Screening films that contain aluminium by electron affinity

Target: an electron affinity of 2.12 eV, within 0.09 eV. Candidates: 8 films that contain aluminium. Each is calculated in turn with PBE in ABINIT. The structures used here are PBEsol relaxations. Below is the band gap for each candidate, as found in earlier calculations.

| candidate | crystal structure | film | band gap (eV) |
|---|---|---|---|
| AlN(110) | zinc blende | 18.6 Å | 2.81 |
| AlH3(010) | Pnnm | 3.7 Å | 3.24 |
| Al2Si2O7(001) | C2/c | 13.2 Å | 4.81 |
| Al3InO6(0001) | – | 9 Å, In at the surface | 2.11 |
| AlP(110) | zinc blende | 7.7 Å | 1.40 |
| Sc5AlN6(10-10) | P31m | 5.4 Å | 0.93 |
| AlGa2P3(11-20) | P3m1 | 5.8 Å | 0.42 |
| Al2O3(0001) | R-3c | 6.5 Å | 5.14 |

For films that contain aluminium, earlier results link a larger band gap to a smaller electron affinity in most cases, which helps pick the next candidate.

1. The first candidate is Al3InO6(0001), with an electron affinity of 2.41 eV.
2. Since the value is too high, AlN(110) is tried next for its larger band gap of 2.81 eV. It gives 2.85 eV.
3. The result for AlN(110) moved away from the target, against the rule of thumb. So the band gap is not all that counts. The search continues. Since the value is too high, AlH3(010) is tried next for its larger band gap of 3.24 eV. It gives 2.94 eV.
4. Contrary to the guide, AlH3(010) moves the result away from the target. Other factors besides the band gap matter here. The search continues. Since the value is too high, Al2Si2O7(001) is tried next for its larger band gap of 4.81 eV. It gives 2.04 eV.

The result lies within the tolerance, so this is the crystal being sought.